Here we search for the pressure that brings the mean nearest-neighbour distance of ScTaSb2Cl2 (P2/m) to 2.599 Å within 0.002 Å, using PBE+D3(BJ) in the unnamed plane-wave code. Our choice is restricted to 0, 2, 4, 6 and 8 GPa, because these are the only settings at which a run can be done.

The starting run at 0 GPa comes out at 2.635 Å. The current value is too high, and since pressure usually brings the atoms closer together, we choose 4 GPa for the next run. It yields 2.610 Å. From the last two runs, a straight line suggests 5.8 GPa. We take the nearest available setting, 6 GPa, and obtain 2.599 Å. This matches the target of 2.599 Å within the tolerance, so the search stops after three runs.

All the runs above appear in the table below, in the order in which they were performed.

| pressure (GPa) | mean nearest-neighbour distance (Å) |
|---|---|
| 0 | 2.635 |
| 4 | 2.610 |
| 6 | 2.599 |